On the biaxial strain in the (001) plane at which Sc2InN3 (I4/mmm) attains a set c-axis lattice thermal conductivity at 300 K

Sought: the biaxial strain in the (001) plane at which the c-axis lattice thermal conductivity at 300 K of Sc2InN3 (I4/mmm) reaches 11.38 W/(m K), within 0.09 W/(m K). This is answered by calculations with PBEsol in VASP. Runs can be performed at the following settings only: -0.75, 0, +0.75 and +1.5 %.

At +1.5 %, the first result is 10.11 W/(m K). The result from the first run, made at one end of the settings, is too low. The search is thus confined to one side, and +0.75 % follows. The value obtained is 10.73 W/(m K).

A straight line through the last two runs reaches the target at about -0.04 %. The nearest available setting, 0 %, gives 11.42 W/(m K). With this, the target of 11.38 W/(m K) is matched within the tolerance. The search ends here.